Using PBEsol in GPAW, I searched 14 crystals of space group P-4m2 for a longitudinal speed of sound of 4.499 km/s, within 0.100 km/s, one calculation at a time. For every candidate, the mean atomic mass is already known:

```
candidate    mean atomic mass (u)
GaAlAs2                     61.64
Li2Zn2AsP                   41.76
GaAlSb2                     85.06
Cd2TeS                      96.12
GaAlP2                      39.66
In2SbP                      95.59
MgZnTe2                     86.22
Ge3Sn                       84.15
Li2Zn2SbP                   49.56
In3AgAs2Te2                107.17
Al2SbAs                     62.66
Cd2TeSe                    107.85
TiVC2                       30.71
In2PN                       68.66
```

Among crystals of space group P-4m2, earlier results suggest that a higher mean atomic mass mostly goes with a lower longitudinal speed of sound. That gave me a way to choose.

The first candidate is Cd2TeSe, and its longitudinal speed of sound comes out as 3.394 km/s. The value is too low, so the next candidate has a lower mean atomic mass: MgZnTe2, at 86.22 u, giving 3.703 km/s. Since the value is too low, I chose In2PN, with a mean atomic mass of 68.66 u, which is lower. The result is 4.940 km/s. By a straight line through the last two points, the target should lie at a mean atomic mass near 74.92 u. I chose Ge3Sn (84.15 u) and got 4.470 km/s. This is the crystal I was looking for, and the search ends after four runs.